A search over pressure for the wanted density of states near the Fermi level of ZrMoS4 (P2/m)

Here is the question. At which pressure does the density of states near the Fermi level of ZrMoS4 (P2/m) reach 0.610 states/eV per atom, within 0.005 states/eV per atom? We answer it with optB88-vdW calculations in CP2K 2026.2. The catch is that runs exist for 0, 2, 4 and 8 GPa and for nothing in between.

First try: 0 GPa. That gives 0.664 states/eV per atom. With the extreme setting yielding an excessive value in the first run, the remaining candidates all lie on a single side. The subsequent calculation at 4 GPa returns 0.613 states/eV per atom. That is close enough to the target. The search took two runs.